# Screening crystals that contain tin for a specified shear modulus

Target: a shear modulus of 40.6 GPa ± 3.0 GPa. Candidates: 10 crystals that contain tin. Method: PBE, GPAW 26.7.0, one candidate per run.

Earlier calculations give the following values of volume per atom for the candidates.

| candidate | structure | volume per atom (Å³) |
|---|---|---|
| ZnSnSb2 | I-42d | 32.45 |
| Si2Sn | Imm2 | 25.12 |
| ZnSnAs2 | I-42d | 26.23 |
| Si2Sn | P-3m1 | 25.24 |
| SnC3 | P-4m2 | 10.37 |
| FeRu2Sn | Heusler | 15.08 |
| ZnSnP2 | I-42d | 23.20 |
| ScTaPd2Sn2 | R3m | 20.89 |
| TiSnO4 | P-42_1m | 11.60 |
| CaSnO3 | cubic perovskite | 13.34 |

Among crystals that contain tin, earlier calculations indicate that a larger volume per atom usually goes with a lower shear modulus, and the search is guided accordingly.

1. Candidate 1: FeRu2Sn. Result: 88.8 GPa.
2. Too high. Moving to a larger volume per atom, the search takes Si2Sn (Imm2), whose volume per atom is 25.12 Å³, and obtains 43.9 GPa.
3. Linear estimate from the last two results: a volume per atom of about 25.86 Å³. The closest candidate left is ZnSnAs2, at 26.23 Å³, which gives 30.6 GPa.
4. Too low. Moving to a smaller volume per atom, the search takes Si2Sn (P-3m1), whose volume per atom is 25.24 Å³, and obtains 41.6 GPa.

This is the crystal that was sought, and the search ends.